## Which of the crystals of four elements has the volume per atom we want?

Our task is to find, among 13 crystals of four elements, a crystal whose volume per atom is 13.617 Å³, within 0.600 Å³. We use PBE in VASP and calculate one candidate after another.

The mean atomic mass is already known for every candidate. Here it is:

| candidate | structure | mean atomic mass (u) |
|---|---|---|
| BaSi3GeO9 | P-6c2 | 31.3 |
| AlFeBi2O6 | Amm2 | 59.7 |
| Cu4SiSnO8 | F-43m | 37.8 |
| ZrTiNb2Si4 | Pmm2 | 54.7 |
| TiTa3Cr2C6 | P3 | 63.9 |
| Sc2GeSe3S | Imm2 | 61.6 |
| Zn2CdSnO4 | Amm2 | 53.2 |
| Al4In4Bi7As | Imm2 | 131.6 |
| Ta2NbSiO8 | P-4m2 | 50.9 |
| ZrSnPb2O6 | R3m | 72.0 |
| Ga5AsPN3 | Cm | 49.7 |
| Al8In2Sb5P5 | Cm | 60.5 |
| Zn4TeSe2S | Pmm2 | 72.4 |

Here is a helpful pattern from earlier results: among crystals of four elements, the mean atomic mass and the volume per atom mostly rise together. So we let the mean atomic mass guide our choice.

We begin with Sc2GeSe3S, and the result is 23.170 Å³. The value is above the target. We move to a lower mean atomic mass and pick BaSi3GeO9, with 31.3 u, which gives 13.344 Å³. This is the one we were after, with the target of 13.617 Å³ met, and the search ends after two runs.